The aim is to find the pressure at which the lattice parameter a of MgPbSeS (R3m) equals 4.08 Å to within 0.01 Å. I use PET-MAD-S 1.6 calculations carried out with UPET. I could only run calculations at 0, 2, 4 and 6 GPa, so the answer is restricted to these settings.

I start at 6 GPa and obtain 3.96 Å. At this point my result was too low. It is known that pressure usually shortens the lattice parameters, so the next setting I chose was 2 GPa, and it yielded 4.07 Å. This matches the target of 4.08 Å within the tolerance, so I stopped the search after two runs.